We want the biaxial strain in the (10-10) plane at which YScAlN3 (P3m1) has a volume per atom of 10.91 Å³, within 0.02 Å³. To find it, runs are made with PBEsol in VASP. A run may be requested at -2.4, -1.6, -0.8 and 0 %, but not at any other setting.

A first calculation at −0.8 % yields 11.13 Å³. So far the result is too high. Given that stretching a crystal usually gives it more volume, the setting on the side indicated is −2.4 %, and it yields 10.90 Å³. Since this is close enough to 10.91 Å³, the search ends at this point. An interpolation between the runs puts the point of exactly 10.91 Å³ at roughly −2.330 %.